**Which of the crystals that contain fluorine has the band gap I was after**

The question is which of 12 crystals that contain fluorine has a band gap of 5.09 eV, within 0.20 eV. I calculated the band gap one candidate at a time with LDA in the unnamed code. For each candidate, the volume per atom is known from earlier calculations and is shown below.

```
candidate,structure,volume per atom (Å³)
BaMgAsF,P4/nmm,21.67
Zn3Sb4O6F6,I-43m,13.66
BaF2,fluorite,18.41
CaF2,fluorite,12.59
InF3,R-3c,13.58
MgF2,rutile,10.42
KF,rock salt,17.20
RbCdCO3F,P-6m2,13.75
Y2CF2,P-3m1,13.94
InF,zinc blende,23.37
NaHF2,R-3m,10.98
K2TiF6,P-3m1,13.14
```

I chose the next candidate using a trend from earlier results: for crystals that contain fluorine, a larger volume per atom mostly means a smaller band gap.

The first run, on InF3, gives 4.26 eV. To bring the value up, K2TiF6 is chosen for its smaller volume per atom (13.14 Å³). Result: 5.05 eV. So this crystal is the answer, after two runs.